# Crystals that contain selenium and the search for a wanted Young's modulus

Among 10 crystals that contain selenium, we seek a Young's modulus of 59.10 GPa, allowing a deviation of 1.00 GPa. Calculations with Stillinger-Weber in LAMMPS proceed one candidate at a time. Earlier calculations give the volume per atom of each candidate, as the following table lists.

| candidate | structure | volume per atom (Å³) |
|---|---|---|
| Zn3Cd3SeS5 | Cm | 22.8 |
| CdHg2Se3 | Imm2 | 28.0 |
| Zn3HgTe2Se2 | Pmm2 | 26.8 |
| Zn6TeSe5 | R3 | 23.8 |
| Zn3Cd8HgSe10S2 | P1 | 25.9 |
| ZnCd5SeS5 | P2 | 24.4 |
| Zn3CdTeSe2S | Pmm2 | 24.7 |
| Cd2TeSe | P3m1 | 30.7 |
| Zn3Cd2Se4S | R3m | 24.1 |
| Zn3TeSe2 | I-4m2 | 24.7 |

The choice of the next candidate follows a trend seen in earlier results for crystals that contain selenium: a larger volume per atom mostly comes with a lower Young's modulus.

For Zn3HgTe2Se2, our first candidate, the calculation yields 66.93 GPa. Too high a value calls for a larger volume per atom. With 28.0 Å³, CdHg2Se3 fits, and its calculation yields 58.96 GPa. The result meets the target of 59.10 GPa, so this crystal is the one sought.